The task is to find, among 11 crystals that contain cadmium, a crystal whose longitudinal speed of sound is 4.7 km/s within 0.1 km/s. Each candidate is calculated in turn with PBEsol, using the unnamed code.

The following table lists the mean nearest-neighbour distance of the candidates, as found in earlier calculations.

```
candidate           structure  mean nearest-neighbour distance (Å)
CdSnSe2                   R3m                               2.6846
Cd2SiGeAsP3                P1                               2.3476
Cd6SeS5                  P3m1                               2.5326
KCdF3        cubic perovskite                               2.3741
MgZn2CdO4                Amm2                               1.9847
Zn3CdO4                 Pm-3m                               2.2008
Be5CdTe6                 P31m                               2.4533
CdPb5S6                  C2/m                               2.8143
Cd3Pd              Cu3Au type                               2.9426
ZnCd3As8                 C222                               2.5103
Zn2CdHgSe4                R3m                               2.5075
```

In earlier results for crystals that contain cadmium, those with a larger mean nearest-neighbour distance have mostly had a lower longitudinal speed of sound, so we choose candidates with this in mind. The first candidate is ZnCd3As8, whose longitudinal speed of sound comes out at 3.6 km/s. That is too low, so we turn to a crystal with a smaller mean nearest-neighbour distance: Cd2SiGeAsP3, whose mean nearest-neighbour distance is 2.3476 Å. It gives 5.1 km/s. Drawing a straight line through the two most recent results, we expect the target near a mean nearest-neighbour distance of 2.3910 Å. The closest remaining candidate is KCdF3, at 2.3741 Å, which yields 4.7 km/s. This is the crystal we were looking for, so the search ends here.